**MoSeS (P-6m2): finding the biaxial strain in the (0001) plane that gives a chosen strain normal to the plane**

This section determines the biaxial strain in the (0001) plane at which MoSeS (P-6m2) attains a strain normal to the plane of -0.465 %, with a tolerance of 0.100 %. All runs use MACE-MPA-0+D3(BJ) in MACE 0.3.16. The available runs are limited to -2, -1, +1 and +2 %.

The search starts at +2 %, where the value is -1.011 %. The current value is too low. Since a crystal that is stretched in a plane usually gets thinner across it, the setting should move accordingly. The next run uses -1 %. Its value is 0.511 %. A linear estimate from the last two runs puts the target near +0.9 %. We run at +1 %, the closest available setting, and obtain -0.514 %. With -0.514 %, the run at +1 % satisfies the target of -0.465 %.